The aim is to find which of 11 crystals of three elements has an effective hole mass of 0.285 mₑ, within 0.070 mₑ. The effective hole mass is calculated with WC in FLEUR MaX-R8.1, one candidate at a time. The geometries of the crystals come from an earlier relaxation with LDA.

Previous calculations supply the minimum direct gap of all candidates, as shown in the table below.

```
candidate     structure  minimum direct gap (eV)
MgSnO3              R-3                    3.102
Sc4InN5            R-3m                    1.327
LuNbO4            P-4m2                    1.923
Na2Cd3Te4         P-43m                    1.010
Na2Mg3Te4         P-43m                    2.208
Al3AsP2            P3m1                    2.407
ZrTiO4            I-4m2                    2.585
SiCO4              Cmmm                    2.246
Na3ICl2           P-6m2                    2.563
CsKO       half-Heusler                    2.588
Rb3ICl2           P-6m2                    3.603
```

The search is guided by a trend seen in earlier results for crystals of three elements, where a larger minimum direct gap mostly comes with a larger effective hole mass.

We begin with Sc4InN5, for which the calculation gives 0.382 mₑ. The value is above the target. The next candidate therefore has a smaller minimum direct gap: Na2Cd3Te4, at 1.010 eV, gives 0.252 mₑ. That value is close enough to the target of 0.285 mₑ, so this crystal is the one sought.